## Reaching a target band gap in LaYGa2O6 (P4/mmm) by varying the pressure

At which pressure does the band gap of LaYGa2O6 (P4/mmm) come to 3.519 eV, within 0.005 eV? This is determined here by calculations with rSCAN, carried out in VASP. The calculations start from structures that had previously been relaxed with PBE. Runs can be performed at 0, 3, 6 and 12 GPa, and at no settings in between.

The first run, at 6 GPa, gives 3.546 eV.

To learn which way the value moves, a second run is made at 12 GPa, since the result so far is too high. This run gives 3.585 eV.

According to a straight line through the previous two runs, the target lies at about 1.8 GPa. At 3 GPa, the setting closest to this, the calculation gives 3.516 eV.

This meets the target of 3.519 eV within the tolerance, so the search stops after three runs.